Target: a product of resistivity and mean free path of 7.72 ×10⁻¹⁶ Ω m² ± 0.03 ×10⁻¹⁶ Ω m² for W (bcc). Parameter varied: pressure. Method: PBEsol, GPAW 26.7.0. Only the settings 0, 5, 10 and 15 GPa are available for the calculations.

First setting: 0 GPa. Result: 7.94 ×10⁻¹⁶ Ω m². The first run used an end setting of the range and its result was too high, so only settings on one side remain. The next is 10 GPa, which gives 7.51 ×10⁻¹⁶ Ω m². The last two runs, joined by a straight line, place the target at about 5.1 GPa. At 5 GPa, the nearest setting available, the result is 7.72 ×10⁻¹⁶ Ω m². That lies within the tolerance, and no further runs are needed.